This section determines the biaxial strain in the (100) plane at which the strain normal to the plane of Mg2CdO3 (C2/m) reaches −1.2 %, within 0.1 %. The answer is obtained from PBEsol calculations in VASP. The available runs are restricted to the settings -1.5, -0.75, +0.75 and +1.5 %.

The first run, at −1.5 %, gives 1.3 %. As the current value is too high and a crystal that is stretched in a plane usually gets thinner across it, the search moves to −0.75 %. The result there is 0.6 %.

A linear estimate from the last two runs places the target near +1.18 %. The closest setting available, +1.5 %, yields −1.2 %. The value is within the tolerance of the target, so the search stops here, after three runs in total.